Worked solution: a target work function among sheets that contain niobium

Here I look among 14 sheets that contain niobium for one with a work function of 5.182 eV within 0.040 eV, calculating each candidate in turn with PBE+D3(BJ) in GPAW. Here is the mean nearest-neighbour distance of each candidate as known from earlier calculations.

```
candidate	form	mean nearest-neighbour distance (Å)
NbWMoS6	single layer	2.42
NbSe2	turned 180°, Se over a hollow	2.59
ScNbTe2Se2	single layer	2.68
HfNbSe4	2 layers	2.62
HfNb3S8	single layer	2.48
NbMoS4	single layer	2.42
NbWSe3S	single layer	2.49
NbWO4	single layer	2.04
ScNbSe4	2 layers	2.59
TaNbPdSe6	2 layers	2.53
NbBiCl	single layer	2.70
ScNbSe2S2	2 layers	2.52
Nb2NiS5	single layer	2.34
NbSnS4	single layer	2.50
```

In earlier results for sheets that contain niobium, the work function is mostly smaller when the mean nearest-neighbour distance is larger. This tells me which candidate to try.

The first candidate is NbWSe3S. Its work function is 5.470 eV.

The result is above the target. Next I try TaNbPdSe6, whose mean nearest-neighbour distance is larger (2.53 Å), and obtain 5.164 eV.

This is the crystal I was looking for, found after two runs.